At which share of Al replaced by In does the shear modulus of AlCuO2 (R-3m) come to 37.45 GPa, within 2.00 GPa? This is determined with PBEsol in VASP. Calculations are available only at 0, 33.3, 66.7 and 100 %.

The first run, at 0 %, gives 82.58 GPa. The value from the first run, made at an extreme setting, exceeds the target. The search therefore moves to the settings on one side, starting with 66.7 %, which gives 49.54 GPa. From a straight line through the last two results, the target lies at about 91 %. We run at 100 %, the nearest setting available, and obtain 36.67 GPa. At 100 %, the result of 36.67 GPa meets the target. The search took three runs.